This section searches for the pressure that gives KMg4As2P (P4/mmm) a change in volume per atom of −8.30 %, within 0.40 %, using HSE06 in VASP. In this workflow the setting can take the values 1, 2, 3 and 4 GPa and nothing in between.

At 4 GPa, the first calculation gives −10.38 %. With the first result too low and the first setting already at the edge of the range, there is only one direction left to search. Running 3 GPa next gives −8.35 %. That is close enough to −8.30 % to fall within the tolerance, and the search stops after two runs.